The question is at which strain along [001] under uniaxial stress the maximum zone-centre phonon frequency without LO shift of ZrGeTe (P4/nmm) reaches 239.58 cm⁻¹, within 0.90 cm⁻¹. We answer it with LDA calculations in the unnamed plane-wave code. The available runs are at -2.4, -1.2, 0, +1.2 and +2.4 % only.

The first calculation is at 0 %, and it gives 242.75 cm⁻¹. Too high, and with a single point the direction is unclear. A second run at +2.4 % gives 236.86 cm⁻¹. A straight line through the last two runs reaches the target at about +1.3 %. The nearest available setting is +1.2 %, and it gives 239.25 cm⁻¹. That is within the tolerance, so the search stops here.

All the runs so far appear below, from first to last.

<table>
<tr><th>strain (%)</th><th>max. phonon at Γ, no LO shift (cm⁻¹)</th></tr>
<tr><td>0</td><td>242.75</td></tr>
<tr><td>2.4</td><td>236.86</td></tr>
<tr><td>1.2</td><td>239.25</td></tr>
</table>